### Searching crystals of three elements for a target refractive index

Which of these 10 crystals of three elements has a refractive index of 1.94, within 0.06? I calculated the refractive index with LDA in Quantum ESPRESSO, one candidate at a time. Before these calculations, the structures had been relaxed with PBE. I collected the band gap of the candidates from earlier calculations in this table:

```
candidate         structure  band gap (eV)
Li4SO                P4/mmm            2.6
GaAlP2                P-4m2            1.5
BaIF                 P4/nmm            3.9
BaTiO3                 Amm2            2.3
KNO3                    R3m            2.9
BaTiO3     cubic perovskite            1.7
LaYO3                  P3m1            3.9
ZrPtGe         half-Heusler            1.2
Cs2PdCl6              Fm-3m            1.3
RbBrO3                  R3m            3.9
```

The choice follows a trend seen earlier among crystals of three elements, where a larger band gap mostly goes with a lower refractive index. For GaAlP2, the first one I calculated, the refractive index is 3.13. Above the target, so I went to a larger band gap. Li4SO (2.6 eV) gives 1.90. That is close enough to 1.94, so the search ends with this crystal.